## Finding a target Young's modulus among crystals of two elements

Which of 10 crystals of two elements has a Young's modulus of 51.50 GPa, within 4.00 GPa? We calculate the Young's modulus with WC in GPAW, one candidate at a time. Earlier calculations provide the following values of the volume per atom for the candidates.

```
candidate,structure,volume per atom (Å³)
SrTe,rock salt,36.08
Si3Ge,P-4m2,20.74
InN,rock salt,12.54
BaSe,rock salt,35.41
ZnAu,CsCl type,15.48
SiGe,zinc blende,21.44
Na3P,ReO3 type,41.11
YZn,CsCl type,21.75
LiHg,CsCl type,17.74
AlP,zinc blende,20.50
```

Earlier results for crystals of two elements show that those with a larger volume per atom mostly have a lower Young's modulus, and this guides the choice of the next candidate. Starting with YZn, we find a Young's modulus of 89.72 GPa. A larger volume per atom should bring the value down, so we try BaSe (35.41 Å³) and find 58.22 GPa. A linear estimate from the last two results points to a volume per atom near 38.32 Å³. The closest remaining candidate is SrTe (36.08 Å³), which yields 54.51 GPa. That matches the target of 51.50 GPa, and the search stops after three runs.